I searched for the strain along [110] under uniaxial stress at which the band gap of Ba2SnO4 (I4/mmm) is 4.354 eV, give or take 0.006 eV, using HSE06 in VASP 6.6.1. The setup allows runs at -1, 0, +1 and +2 %, but not at any other setting.

At 0 %, the first result was 4.436 eV. The value was above the target, so I added a run at +1 % to see the direction. That gave 4.396 eV. Going by a straight line through the last two points, about +2.0 % should hit the target. The nearest setting, +2 %, gave 4.354 eV. This lands close enough to the target of 4.354 eV, and the search ended after three runs.